### Finding a suitable maximum zone-centre phonon frequency without LO shift among crystals of space group Pm

We ask which of 13 crystals of space group Pm has a maximum zone-centre phonon frequency without LO shift of 486 cm⁻¹, within 20 cm⁻¹. The maximum zone-centre phonon frequency without LO shift is calculated with PET-OMAD-S in UPET, one candidate at a time. For each candidate, the table below lists the volume per atom obtained in earlier calculations.

```json
[
  {"candidate": "Zn2Hg2Te3Se", "volume per atom (Å³)": 29.661},
  {"candidate": "ZrHf2TiSi4", "volume per atom (Å³)": 16.350},
  {"candidate": "HfGe5N8", "volume per atom (Å³)": 13.065},
  {"candidate": "Cd4TeSeS2", "volume per atom (Å³)": 27.783},
  {"candidate": "GaSbAs2", "volume per atom (Å³)": 26.641},
  {"candidate": "AlGaIn6As8", "volume per atom (Å³)": 26.880},
  {"candidate": "AlGaIn6P8", "volume per atom (Å³)": 24.091},
  {"candidate": "AlIn7N8", "volume per atom (Å³)": 14.829},
  {"candidate": "HfV3Si4", "volume per atom (Å³)": 13.856},
  {"candidate": "MgZnCd2Te4", "volume per atom (Å³)": 32.398},
  {"candidate": "HfTa3Si4", "volume per atom (Å³)": 15.420},
  {"candidate": "BaCaSb4", "volume per atom (Å³)": 30.773},
  {"candidate": "Zn2Hg2Te3S", "volume per atom (Å³)": 28.810}
]
```

Within crystals of space group Pm, earlier results link a larger volume per atom to a lower maximum zone-centre phonon frequency without LO shift in most cases, which offers a guide for the search.

We begin with HfTa3Si4, for which the calculation gives 430 cm⁻¹.

That falls short of the target, which points to a smaller volume per atom. The next candidate is HfV3Si4 (13.856 Å³), and it yields 475 cm⁻¹.

Since this result falls within the tolerance, this is the crystal that was sought, found after two runs.